### Finding a target band gap among crystals that contain zinc

The question was which of 14 crystals that contain zinc had a band gap of 2.47 eV, within 0.10 eV. It was answered by HSE06 calculations in VASP, one candidate after another. The crystal structures had been relaxed with PBEsol before these calculations.

The table below gives the known mean atomic mass of each candidate.

```
candidate      structure  mean atomic mass (u)
CaZn2As2           P-3m1                  64.1
ZnPb2SeS2          I-4m2                 103.8
Zn3Cd3TeS5          P3m1                  68.4
SrZnSbF           P4/nmm                  73.4
Zn4Te2SeS           Amm2                  78.5
Zn3SeS2           P6_3mc                  56.5
MgZnFeH6           F-43m                  16.8
ZnPbTeS              R3m                 108.1
ZnHg5BiAsP2         Amm2                 141.4
Zn3Hg3TeSe2S3       P31m                  98.3
Zn4Te2SeS             Cm                  78.5
Zn2Cd2TeS3            Pm                  72.4
Zn3Te2Se           I-4m2                  88.4
ZnAl2Se4          spinel                  62.2
```

For crystals that contain zinc, earlier results indicated that the band gap is mostly smaller where the mean atomic mass is higher. This was used to pick candidates.

The search began with MgZnFeH6, whose band gap came out as 3.98 eV.

To bring the value down, a higher mean atomic mass was needed. ZnAl2Se4, with a mean atomic mass of 62.2 u, came next and gave 2.52 eV.

With this, the crystal matching 2.47 eV had been found, after two runs.